**Selecting among crystals that contain niobium by formation energy**

This section searches 14 crystals that contain niobium for a formation energy of −0.66 eV/atom, with a tolerance of 0.10 eV/atom. The calculations use PBEsol in GPAW 26.7.0 and proceed candidate by candidate. Previous calculations supply the mean nearest-neighbour distance for all candidates. They are listed below.

```
candidate   structure  mean nearest-neighbour distance (Å)
NbVN2           P-3m1                                2.108
NbMoN2           Pnnm                                2.179
NbVCS             R3m                                2.208
NbAsP              Cm                                2.514
Ti2NbN3         P-3m1                                2.117
NbMoSiC          Pmm2                                2.292
NbBiO4           Cmmm                                2.032
Nb2Mo3           C2/m                                2.699
TaNbP2          P-6m2                                2.521
NbVO5            P2/m                                1.764
ZrNbO4           R-3m                                2.141
BaNbMnAs2       I-4m2                                2.708
NaLiNb2O6          R3                                1.946
Nb3Si      Cu3Au type                                2.846
```

In earlier results for crystals that contain niobium, the mean nearest-neighbour distance and the formation energy mostly rise together, so a larger mean nearest-neighbour distance points to a higher formation energy. This rule informs the choice.

1. The search starts with Ti2NbN3. The result is −1.68 eV/atom.
2. Since the value is too low, the next candidate should have a larger mean nearest-neighbour distance. For NbAsP (2.514 Å), the result is −0.68 eV/atom.

The tolerance is satisfied. The search ends with this crystal.